This entry tracks the search for the biaxial strain in the (10-10) plane that brings the strain normal to the plane of AlSb (wurtzite) to -0.64 %, within 0.10 %, using PBEsol calculations in GPAW 26.7.0. We only have calculations at -2, -1, +1 and +2 %, so those are the settings to choose from.

A first calculation at -1 % comes out at 0.69 %.

The value so far is too high. Since a crystal that is stretched in a plane usually gets thinner across it, the next setting to try is +2 %, which gives -1.29 %.

A linear estimate from the last two runs points to about +1.0 %. We use +1 %, the closest setting available, and get -0.66 %.

That is within the tolerance, so the search stops here.